We search 11 films with (10-10) faces for an ionisation energy of 5.1 eV, within 0.1 eV. Each candidate needs its own calculation. These use PBE in GPAW.

We start from known values. The table shows the band gap of each candidate, taken from earlier calculations.

```
candidate	crystal structure	film	band gap (eV)
MgZnO2(10-10)	R-3m	3.5 Å	1.42
GaInBiI(10-10)	P6_3mc	13.2 Å	0.29
CdTe(10-10)	P3_221	9.3 Å	0.63
MgO(10-10)	wurtzite	11.5 Å	2.82
LiCl(10-10)	wurtzite	10.2 Å	5.77
ZnS(10-10)	wurtzite	13.3 Å	2.18
Ge2TeS(10-10)	–	7 Å, S at the surface	0.16
VGaC2(10-10)	P6_3mc	11.4 Å	0.21
CaLiAs(10-10)	P-62m	18.6 Å	0.87
Na2BrCl(10-10)	R-3m	10.8 Å	2.93
GaAs(10-10)	wurtzite	7.0 Å	1.10
```

We know something about films with (10-10) faces from earlier results. Their band gap and ionisation energy mostly rise together. So a candidate with a larger band gap likely has a higher ionisation energy.

1. We begin with Ge2TeS(10-10), which gives 4.9 eV.
2. This is too low. So we pick a crystal with a larger band gap: GaInBiI(10-10), with 0.29 eV. It gives 4.8 eV.
3. Against the rule of thumb, GaInBiI(10-10) moved the result away from the target. So the band gap does not explain everything. The search continues. We are below the target. Next is CdTe(10-10), with a larger band gap of 0.63 eV. Its result is 5.1 eV.

The value agrees with 5.1 eV within the tolerance. So this crystal is the one we wanted.